Among 12 crystals that contain gold, a crystal with a density of 14.0 g/cm³ within 0.4 g/cm³ is sought. The candidates are calculated one after another with PBE in VASP. The table below lists the known mean atomic mass of each candidate.

```
candidate      structure  mean atomic mass (u)
K8Ag2Au2BiSb3         Cm                    94
Zn2AuPd          Heusler                   109
AuB3O6                C2                    33
AuBiTe2             P3m1                   165
AuTe2Cl             Cmcm                   122
Ag2Au3Bi             R32                   169
Zn2Au3              R-3m                   144
CaLiAlAu           F-43m                    68
AuPt           CsCl type                   196
SrAgAu4             Cmmm                   164
AlAuSb4O12          P2/m                    50
KAuS5               Ibam                    57
```

The choice of candidates was guided by earlier results for crystals that contain gold, according to which those with a higher mean atomic mass mostly show a higher density. Calculation of AuB3O6 as the first candidate yields 4.3 g/cm³. This result is too low, so a crystal with a higher mean atomic mass is taken next: AuTe2Cl, with a mean atomic mass of 122 u. It gives 7.2 g/cm³. To raise the result, a crystal with a higher mean atomic mass is selected: AuPt (196 u). Its calculation yields 19.4 g/cm³. A straight line through the last two results places the target at a mean atomic mass of about 163 u. Of the remaining candidates, SrAgAu4 comes nearest (164 u) and gives 12.4 g/cm³. Linear estimation based on the previous two results points to a mean atomic mass of about 171 u. Accordingly, Ag2Au3Bi, with 169 u, is calculated next, giving 13.9 g/cm³. This crystal is therefore the one that was sought, and the search was concluded after five runs.